**Screening crystals that contain cobalt for a target shear modulus**

To find a shear modulus of 45.0 GPa within 2.0 GPa among 14 crystals that contain cobalt, candidates are calculated one at a time with LDA in CP2K. Previously calculated formation energies of the candidates are given in the table below.

| candidate | structure | formation energy (eV/atom) |
|---|---|---|
| Al3CoCu | P3m1 | -0.44 |
| ZrTiCo2Sb2 | P-4m2 | -0.73 |
| CoGe | P2_13 | -0.23 |
| TiCoBi | half-Heusler | -0.33 |
| ZrCoAs | half-Heusler | -0.97 |
| ZrTiCo2P2 | P-4m2 | -1.09 |
| GaCo | CsCl type | -0.31 |
| CoGe2 | fluorite | -0.14 |
| CoNiGe4 | R-3m | -0.15 |
| CoSi2 | fluorite | -0.51 |
| CdCoSb2S2 | Pm | -0.28 |
| MnCoS | half-Heusler | -0.20 |
| Co2NiTe4 | spinel | -0.14 |
| ZrTiCo2As2 | P-4m2 | -0.93 |

Earlier results for crystals that contain cobalt show that those with a higher formation energy mostly have a lower shear modulus, which guides the choice.

1. GaCo comes first and gives 75.2 GPa.
2. The value exceeds the target, so CoGe2, with a higher formation energy of -0.14 eV/atom, comes next and gives 41.4 GPa.
3. A straight line through the last two results puts the target at a formation energy of about -0.16 eV/atom. Of those left, CoNiGe4 (-0.15 eV/atom) comes nearest and gives 46.4 GPa.

This result is within tolerance of the target, so this is the crystal sought.